Matching a target formation energy within crystals of four elements

Goal: among 11 crystals of four elements, one with a formation energy of −0.5703 eV/atom, within 0.1000 eV/atom. Candidates run one by one with r2SCAN in VASP 6.6.1.

From earlier calculations, the candidates have the following mean nearest-neighbour distances.

| candidate | mean nearest-neighbour distance (Å) |
|---|---|
| Mg4Hg2SeS5 (P3m1) | 2.49 |
| InNiAg2Au (R3m) | 2.73 |
| Ba2CuCl2O2 (I4/mmm) | 2.54 |
| Ga6Sb3AsP2 (P31m) | 2.46 |
| V2Ru3MoSi3 (Amm2) | 2.44 |
| MgGe2SeS2 (I4/mmm) | 2.69 |
| ZrSnTeS3 (P2_1) | 2.47 |
| Hf2TiVO8 (Cm) | 1.89 |
| CsRb3As4O8 (Pm) | 2.03 |
| Ti3ZnCdO8 (R3m) | 1.97 |
| TiPtRu2Si4 (Pm) | 2.43 |

Among crystals of four elements, a larger mean nearest-neighbour distance has mostly gone with a higher formation energy in earlier results. The choice follows this. The first candidate, Ga6Sb3AsP2, gives −0.2805 eV/atom. This is too high, so a crystal with a smaller mean nearest-neighbour distance is taken next: TiPtRu2Si4, whose mean nearest-neighbour distance is 2.43 Å. It gives −0.6233 eV/atom. That meets the target. The search ends with this crystal after two runs.